At which biaxial strain in the (0001) plane does the in-plane stress of MgSc7 (P-6m2) come to −1.334 GPa, within 0.300 GPa? To answer this, LDA calculations are run in GPAW 26.7.0 at several settings. Runs are available only at the following settings: -2.4, -1.2, +1.2 and +2.4 %.

Starting at +2.4 %, the calculation returns 2.812 GPa. So far the value is too high. It is known that more stretching needs more tensile stress, and this points to −1.2 % as the next setting. The run there returns −1.467 GPa. This value matches −1.334 GPa within the tolerance, which ends the search. Interpolating the results gives about −1.09 % as the setting where exactly −1.334 GPa would be reached.